**Target mean nearest-neighbour distance of AlAs (zinc blende): determination of the strain along [001] under uniaxial stress**

Target: a mean nearest-neighbour distance of 2.460 Å for AlAs (zinc blende), within 0.001 Å, set by strain along [001] under uniaxial stress. Runs use PBE+D3(BJ) in CP2K. The choice of setting is restricted to -2.4, -1.2, 0, +1.2 and +2.4 %.

The search begins at -1.2 %, giving 2.457 Å. So far the value is too low, and stretching a crystal usually moves its atoms apart. This points to 0 %, which gives 2.460 Å. The target 2.460 Å is met within the tolerance, which ends the search after two runs.